Which of the crystals of space group C2 has the wanted effective electron mass

The search covers 13 crystals of space group C2. Goal: an effective electron mass of 1.1 mₑ, within 0.1 mₑ. Each candidate is run separately with PBEsol in Quantum ESPRESSO. Known from earlier calculations, the band gap values of the candidates are as follows.

<table>
<tr><th>candidate</th><th>band gap (eV)</th></tr>
<tr><td>Sc6GaInN8</td><td>0.809</td></tr>
<tr><td>AuAsP2O7</td><td>1.988</td></tr>
<tr><td>Al2Ga2P3Cl3</td><td>1.068</td></tr>
<tr><td>AuAsP2S7</td><td>0.876</td></tr>
<tr><td>Na3Li2ReO6</td><td>2.280</td></tr>
<tr><td>SiSnS4</td><td>1.604</td></tr>
<tr><td>ZrSi2Ge3N8</td><td>1.724</td></tr>
<tr><td>ZrHfSn2Se8</td><td>0.846</td></tr>
<tr><td>KNa2Ti2AgO6</td><td>1.853</td></tr>
<tr><td>Li2Ta2SiGeO10</td><td>3.838</td></tr>
<tr><td>AuAsP2Se7</td><td>0.416</td></tr>
<tr><td>LiAsP3HO10</td><td>4.485</td></tr>
<tr><td>Zr2HfO6</td><td>4.666</td></tr>
</table>

Earlier results for crystals of space group C2 show that a larger band gap mostly goes with a larger effective electron mass. This guides the choice.

1. Al2Ga2P3Cl3 comes first, with an effective electron mass of 0.2 mₑ.
2. Below target, so Li2Ta2SiGeO10 is chosen for its larger band gap of 3.838 eV. It yields 1.1 mₑ.

This is the crystal that was looked for.